Picking from crystals that contain carbon by band gap

Which of these 12 crystals that contain carbon reaches a band gap of 3.23 eV within 0.09 eV? Running them in turn with G0W0@LDA in ABINIT 10.8.3. Geometry came from an earlier relaxation with PBEsol, not with the method used here.

Known mean atomic mass for each candidate:

```
candidate          mean atomic mass (u)
Si2PbC3 (P3m1)                    49.90
MgAl2C2 (P-3m1)                   20.46
Mg2Ag2CS (P4mm)                   51.40
SiC (wurtzite)                    20.05
SiC (zinc blende)                 20.05
K2PdC2 (P-3m1)                    41.73
Rb2PdC2 (P-3m1)                   60.28
SnC (wurtzite)                    65.36
K2PtC2 (P-3m1)                    59.46
Na2Mg2CS (P4mm)                   23.11
CaC2 (I4/mmm)                     21.37
Cs2PtC2 (P-3m1)                   96.98
```

Among crystals that contain carbon, earlier results link a higher mean atomic mass to a smaller band gap in most cases. The choice follows this.

Na2Mg2CS first. Result: 1.25 eV.

Under target, so lower mean atomic mass next. Candidate SiC (wurtzite), mean atomic mass 20.05 u. Result: 3.19 eV.

This is the crystal we were looking for. The search ends.